### The net spin moment per atom of MnCoAs2 (Pmn2_1) as the pressure is varied

Using GPAW and PBE, we look for the pressure at which the calculated net spin moment per atom of MnCoAs2 (Pmn2_1) equals 0.232 μB, allowing a deviation of 0.004 μB. The calculations in this exercise can only be run at the following settings: 0, 4, 8, 12 and 16 GPa.

Our first run is at 0 GPa, and it comes out at 0.296 μB. Since the first run already sat at an end of the range and came out too high, the search can only move the other way. 8 GPa gives 0.246 μB. The linear estimate based on the last two runs is about 10.2 GPa. Since 12 GPa is the nearest setting we have, we run there and find 0.231 μB. Since the value now falls within the tolerance, no further runs are needed, and the search finishes after three runs.